## Determination of the pressure at which Hf2TiNb2C5 (I4mm) attains a prescribed mean nearest-neighbour distance

Calculations with PBEsol, performed with VASP 6.6.1, are used to establish at which pressure the mean nearest-neighbour distance of Hf2TiNb2C5 (I4mm) comes to 2.193 Å within 0.001 Å. The settings open to calculation are restricted to 0, 2, 4, 6 and 8 GPa.

A first calculation is made at 0 GPa, giving 2.198 Å.

The value obtained so far is too high. Since pressure usually brings the atoms closer together, the next run is made at 2 GPa, which gives 2.193 Å.

Since this falls within the tolerance, the search is complete, two runs having been made.